I look for a Debye temperature of 416 K, within 10 K, among 13 crystals that contain tin. Each candidate is calculated separately with PBEsol in VASP.

Each candidate with its known mean atomic mass:

| candidate | structure | mean atomic mass (u) |
|---|---|---|
| SiSn3C4 | P-43m | 54.0 |
| CePdSn | half-Heusler | 121.8 |
| SiGeSn2O8 | Immm | 38.8 |
| BaSnO3 | cubic perovskite | 60.8 |
| GeSn2S3 | P-3m1 | 67.7 |
| In2Ni3Sn | P6/mmm | 87.4 |
| Cr3Sn | Pm-3n | 68.7 |
| SiSn | rock salt | 73.4 |
| Al3Cu2Sn | Fmm2 | 54.5 |
| CdSnAs2 | I-42d | 95.2 |
| ZnPt6Sn | Fm-3m | 169.3 |
| Sc2SiSnO7 | Cm | 31.7 |
| AuPdSn8 | C222 | 125.3 |

For crystals that contain tin, I know from earlier results that the Debye temperature is mostly lower when the mean atomic mass is higher. I pick candidates accordingly.

Starting with CePdSn: 236 K.

Too low a result was obtained, and the next candidate, SiSn, was picked for its lower mean atomic mass of 73.4 u. Its result is 247 K.

Below target. The next choice is SiGeSn2O8, with a lower mean atomic mass of 38.8 u, giving 653 K.

A linear estimate gives a mean atomic mass of about 59.0 u. Among the remaining candidates, BaSnO3 is closest with 60.8 u. It gives 501 K.

Linear estimate: the target lies near a mean atomic mass of 73.1 u. The closest remaining candidate is Cr3Sn (68.7 u), which gives 473 K.

I made five runs in total and found nothing. Judging by those results and the search rule, the wanted mean atomic mass lies between 68.7 u and 73.4 u. I have no untried candidate there. The closest I got was 473 K, for Cr3Sn.